# CaMnF4 (I4/mcm): biaxial strain in the (001) plane required for a target in-plane stress

Calculations with SevenNet-l3i5 in SevenNet serve to find the biaxial strain in the (001) plane at which the in-plane stress of CaMnF4 (I4/mcm) equals 3.007 GPa within 0.300 GPa. No settings other than -2.4, -1.2, +1.2 and +2.4 % were accessible to the calculations.

A first calculation at +1.2 % gives 1.624 GPa.

Since more stretching needs more tensile stress and the present value is too low, +2.4 % is the natural next setting. It yields 3.096 GPa.

This is close enough to the target, and two runs suffice.

Interpolation between the runs puts exactly 3.007 GPa at about +2.33 %.